Target: an electron affinity of 2.2 eV, within 0.1 eV. Candidates: 12 films that contain sulfur. Method: r2SCAN in VASP 6.6.1, one candidate per run.

Previous calculations provide the following band gap for the candidates.

```
candidate,crystal structure,film,band gap (eV)
BaMoS4(001),I4_1/a,8.1 Å,1.63
KSbS2(001),C2/c,5.8 Å,1.70
Na2S(111),antifluorite,11.3 Å,3.00
RbYS2(11-20),R-3m,4.1 Å,3.49
TlS(101),I4/mcm,7.7 Å,1.53
ScTlS2(11-20),P6_3/mmc,5.6 Å,1.61
InCd2CuS4(100),I-42m,5.6 Å,1.30
ZnS(10-10),P6_3mc,4.4 Å,1.13
Mg2SeS(110),P4/mmm,5.3 Å,3.45
CuAsS(100),Pnma,16.9 Å,0.18
KHgS(001),C2/m,7.1 Å,1.43
ZrSiS(100),P4/nmm,7.0 Å,0.15
```

The choice of the next candidate follows a trend from earlier results for films that contain sulfur: where the band gap is larger, the electron affinity is mostly smaller.

Run 1: InCd2CuS4(100), with an electron affinity of 3.8 eV.

The result exceeds the target. Next comes Na2S(111), whose band gap is larger at 3.00 eV. Result: 1.2 eV.

The value is too low. The candidate KSbS2(001) has a smaller band gap, 1.70 eV, and its result is 3.3 eV.

The search ended without a match. From the results so far and the search rule, the wanted crystal should have a band gap between 1.70 eV and 3.00 eV. No untried candidate lies in that range. Closest result: Na2S(111), with 1.2 eV.